Setting the biaxial strain in the (001) plane to hit a target mean nearest-neighbour distance for GaIn4Sb5 (Cm)

To find the biaxial strain in the (001) plane that gives GaIn4Sb5 (Cm) a mean nearest-neighbour distance of 2.787 Å (within 0.003 Å), I ran VASP 6.6.1 with PBE at several settings. Keep in mind that the settings are limited to -2.4, -1.2, 0, +1.2 and +2.4 %.

I began with a run at 0 %. It came out at 2.803 Å. The value is too high. From physics, stretching a crystal usually moves its atoms apart. So the next run uses -2.4 %. The result is 2.773 Å. A straight line through the last two runs reaches the target at about -1.3 %. The nearest available setting is -1.2 %. It gave 2.788 Å. This lies within the tolerance of the target. The search took three runs.